The aim is to find the share of Au replaced by Pt that brings the lattice parameter b of LuZrAu4 (C2/m) to 3.535 Å, within 0.006 Å. This is done by a sequence of calculations with SevenNet-l3i5 in SevenNet. The settings open to calculation are restricted to 0, 25, 50, 75 and 100 %.

At 0 %, the first run yields 3.659 Å. A value that is too high was obtained in the first run, which used the end point of the range of settings. The remaining settings all lie on one side of it, and 50 % is taken next. It gives 3.563 Å. A straight line drawn through the last two points meets the target at about 65 %. The next run is carried out at the nearest available setting, 75 %, with the result 3.531 Å. This value lies within the tolerance of the target, so the search is concluded after three runs.